**CrSi (P2_13): finding the biaxial strain in the (001) plane that gives the wanted volume per atom**

I want to know at which biaxial strain in the (001) plane the volume per atom of CrSi (P2_13) reaches 12.25 Å³, within 0.03 Å³. I answer this with r2SCAN calculations in VASP 6.6.1. The available runs cover 0, +1, +2 and +3 % and nothing in between.

The run at 0 % comes out at 11.83 Å³. With the value too low, I used what is known from physics: stretching a crystal usually gives it more volume. That pointed me to +2 %, and the run gave 12.16 Å³. By a linear estimate from the last two runs, the target lies near +2.5 %. I run the closest available setting, +3 %, and get 12.31 Å³. I found no setting that works. +2 % and +3 % are neighbouring settings, and the target of 12.25 Å³ lies between their results, but neither result is within the tolerance. The closer one is +3 %, at 12.31 Å³. A straight line between the two results reaches the target at about +2.6 %.